This record covers a search among 8 crystals of space group Fm-3m for a Young's modulus of 54 GPa within 7 GPa. The Young's modulus of each candidate was calculated individually, using SevenNet-l3i5+D3(BJ) in SevenNet 0.13.0.

The formation energy of each candidate was already known from earlier calculations and is listed below.

```
candidate   formation energy (eV/atom)
Ba2HfTiSe6                       −1.53
Ba2SnPbO6                        −2.04
SrHf2PbO6                        −3.03
Na6AgAuO2                        −0.77
Ba2TiPbO6                        −2.49
Ba2TaGaO6                        −2.81
HfTiPb2O6                        −2.48
Li6CdBr8                         −1.62
```

Earlier results for crystals of space group Fm-3m showed that those with a higher formation energy mostly had a lower Young's modulus. This trend was used to choose the next candidate.

Ba2TiPbO6 was calculated first. Its Young's modulus came out at 201 GPa. Too high. The next candidate, Na6AgAuO2, had a higher formation energy (−0.77 eV/atom) and gave 51 GPa. The requirement was met, and no further crystals were examined.